What biaxial strain in the (001) plane brings the volume per atom of CoNiSiSn (P4mm) to 13.207 Å³? We accept anything within 0.004 Å³ and find it with LDA calculations in VASP 6.6.1. The list of possible settings is short: -1.5, -1, -0.5 and 0 %. Nothing outside that list can be run.

A first run at -1 % gives 13.183 Å³.

The value so far is too low. We know that stretching a crystal usually gives it more volume, so the next setting should be on the side this points to. That is 0 %, and it gives 13.254 Å³.

A straight line through the two most recent points crosses the target at about -0.66 %. Running at the nearest setting, -0.5 %, gives 13.207 Å³.

That falls within the tolerance, so we are done.